**Crystals that contain nitrogen: picking a crystal by its elastic constant C44**

Among 13 crystals that contain nitrogen, you look for an elastic constant C44 of 30.0 GPa, with a tolerance of 6.0 GPa. The calculations run one by one in MACE with MACE-MPA-0.

The following table shows, for each candidate, the formation energy that earlier calculations report.

| candidate | formation energy (eV/atom) |
|---|---|
| AlFe3N4 (R3m) | -0.2902 |
| TiAlN2 (P4/mmm) | -1.3378 |
| Cr2WMoN4 (P3m1) | -0.3791 |
| In5As4N (R3m) | -0.0639 |
| TiCrMoN3 (P3m1) | -0.8218 |
| TiTaWN3 (P-6) | -0.8785 |
| TaMo3N4 (P-3m1) | -0.5431 |
| In6As3P2N (P31m) | -0.1376 |
| Cr3AlN (Pm-3m) | -0.2823 |
| ZrHfMo2N4 (P4/mmm) | -1.0006 |
| Nb4CrN5 (P-6m2) | -0.8912 |
| ScGa5N6 (R3) | -0.6944 |
| AlIn3P3N (P3m1) | -0.1782 |

Among crystals that contain nitrogen, those with a higher formation energy mostly have a lower elastic constant C44 in earlier results, and this guides our choice.

1. The first candidate is TaMo3N4, and its elastic constant C44 comes out as 167.6 GPa.
2. Too high, so you choose In5As4N, whose formation energy is higher at -0.0639 eV/atom. The calculation gives 17.6 GPa.
3. Joining the last two results by a straight line, you expect the target at a formation energy of about -0.1035 eV/atom. You pick In6As3P2N, at -0.1376 eV/atom, and get 19.6 GPa.
4. Since the value falls short of the target, Cr3AlN comes next, with a lower formation energy of -0.2823 eV/atom. It gives 51.6 GPa.
5. A straight line through the last two results puts the target at a formation energy of about -0.1846 eV/atom. Of the candidates left, AlIn3P3N comes nearest with -0.1782 eV/atom, and it gives 29.0 GPa.

That matches the target of 30.0 GPa, and the search ends after five runs.